## Tuning the lattice parameter a of Si2GeSnO8 (P3) by pressure

We want to find the pressure at which Si2GeSnO8 (P3) has a lattice parameter a of 4.983 Å, to within 0.020 Å. The calculations are done with PBEsol in Quantum ESPRESSO. Each run must use one of the settings 0, 2, 4, 6 and 8 GPa. Other settings are not available.

Run 1 is made at 6 GPa. Result: 4.916 Å. Known from physics: pressure usually shortens the lattice parameters. With the current value too low, the search moves to 2 GPa and obtains 5.090 Å.

A straight line through the two latest points gives about 4.5 GPa. We run the nearest available setting, 4 GPa, and get 4.991 Å. The result is within the tolerance, which completes the search. In total we made three runs.